**The volume per atom of crystals of space group Pnnm that contain boron and the search for a given value**

Which of 8 crystals of space group Pnnm that contain boron has a volume per atom of 12.3 Å³, within 0.5 Å³? To find out, I calculated the volume per atom of the candidates one at a time with PBE in VASP 6.6.1.

For all candidates the mean atomic mass was already available, as follows:

| candidate | mean atomic mass (u) |
|---|---|
| Pb2B | 142 |
| Si2B | 22 |
| CaB3 | 18 |
| BN2 | 13 |
| BBi2 | 143 |
| Pr2B | 98 |
| B2P | 18 |
| Re2B | 128 |

Among crystals of space group Pnnm that contain boron, a higher mean atomic mass has mostly gone together with a larger volume per atom in earlier results, and this guided the search. The first calculation, for B2P, gave 10.2 Å³. Since this falls short of the target, I turned to a crystal with a higher mean atomic mass, namely Si2B (22 u), and obtained 12.3 Å³. At 12.3 Å³, Si2B meets the target of 12.3 Å³, and no further runs were needed after two runs.